To identify which of 11 crystals of space group P2_13 has a minimum optical phonon frequency of 208.40 cm⁻¹ within 6.00 cm⁻¹, we calculate the candidates one at a time with PET-MAD-S 1.6 in UPET 0.3.1. Earlier calculations report the bulk modulus of all candidates, and the table below summarises these values.

```
candidate	bulk modulus (GPa)
CoSi	212.82
RuGe	150.94
PtSbAs	112.33
BaPtPb	44.69
PdSi	147.78
BaPtSn	58.98
FeSi	215.93
AlRu	186.16
RuSi	162.17
OsPb	131.72
NiSi	163.73
```

Earlier results for crystals of space group P2_13 show that those with a higher bulk modulus mostly have a higher minimum optical phonon frequency, and this trend guides the choice among the candidates.

Starting with OsPb, we find a minimum optical phonon frequency of 54.65 cm⁻¹. The value falls short of the target, and we choose FeSi, whose bulk modulus is higher at 215.93 GPa. It gives 207.14 cm⁻¹. With this result, the search finds the crystal that matches the target of 208.40 cm⁻¹.